To find out at which biaxial strain in the (001) plane the band gap of Ge4Te2SeS (Pm) equals 0.313 eV within 0.020 eV, a series of SCAN runs was made in GPAW. All geometries were relaxed with r2SCAN+rVV10 first, and the values here were calculated on those. Runs exist for -2.4, -1.6, -0.8 and 0 % and for no other settings.

Starting at 0 %, we get 0.492 eV. An extreme setting was tried first. The value there is too high. Only one direction is left open. Setting -0.8 % is run next. It yields 0.308 eV.

It is within the tolerance, so the search is done after two runs. By interpolation between runs, the setting for exactly 0.313 eV is about -0.778 %.